Identifying a crystal with a set mean nearest-neighbour distance among crystals that contain tungsten

One at a time, 13 crystals that contain tungsten are calculated with SevenNet-l3i5 in SevenNet until one gives a mean nearest-neighbour distance of 1.97 Å within 0.03 Å. Known values of mean atomic mass for all candidates are given in the following table.

\begin{tabular}{lrr}
\hline
candidate & structure & mean atomic mass (u) \\
\hline
TaCo6W & P-6m2 & 89.80 \\
HfWN2 & P-6m2 & 97.59 \\
Pd4W & I4/m & 121.90 \\
WMo2N3 & P-6m2 & 69.63 \\
TaW6 & Fmmm & 183.43 \\
WSnO4 & I4\_1md & 61.09 \\
WMo3 & Immm & 117.92 \\
HfTi2WO8 & Imm2 & 48.84 \\
TiNbW2C4 & Pmm2 & 69.56 \\
TaWMoAsP2 & Cm & 99.60 \\
TiWGe & I4mm & 101.45 \\
ReW2 & Fmmm & 184.63 \\
HfTiW2Si4 & Pmm2 & 88.30 \\
\hline
\end{tabular}

Among crystals that contain tungsten, a higher mean atomic mass has mostly gone with a larger mean nearest-neighbour distance in earlier results. The choice of candidates follows this trend.

1. The first candidate, TaWMoAsP2, gives a mean nearest-neighbour distance of 2.49 Å.
2. Since the value is too high, HfTi2WO8 is tried next, having a lower mean atomic mass of 48.84 u. It yields 1.98 Å.

The result matches the target of 1.97 Å, so this crystal is the one sought.